# Looking for a target electron affinity among films that contain titanium

Which of these 10 films that contain titanium reaches an electron affinity of 1.35 eV (within 0.10 eV)? We check one candidate after another with LDA+U calculations in SIESTA. The structures used here come from an earlier relaxation with PBEsol. From previous calculations, we already know the band gap of every candidate. They are listed below.

\begin{tabular}{lrrr}
\hline
candidate & crystal structure & film & band gap (eV) \\
\hline
HfTiO4(001) & P2\_1 & 10.2 Å & 2.9 \\
TiSiO4(010) & Cmmm & 9.5 Å & 0.9 \\
Sr2ZrTiO6(100) & I4/m & 5.6 Å & 3.9 \\
TiO2(001) & Pbcn & 4.9 Å & 2.7 \\
Ti2O3(100) & Pnma & 3.9 Å & 0.5 \\
TiGeO4(100) & Pmn2\_1 & 8.7 Å & 2.1 \\
Sr2HfTiO6(100) & I4/m & 5.6 Å & 3.9 \\
ZrTiO4(100) & Pmma & 7.8 Å & 2.8 \\
MgTi2O5(001) & Cmcm & 15.0 Å & 2.6 \\
MgTiO3(11-20) & R-3 & 5.1 Å & 3.5 \\
\hline
\end{tabular}

Earlier results for films that contain titanium show that those with a larger band gap mostly have a smaller electron affinity. We use that to pick the next candidate. We start with TiGeO4(100), which gives 4.43 eV. To bring the value down, we choose a crystal with a larger band gap, namely Sr2ZrTiO6(100) (3.9 eV). The result is 1.41 eV. So this crystal matches within the tolerance, and the search stops here.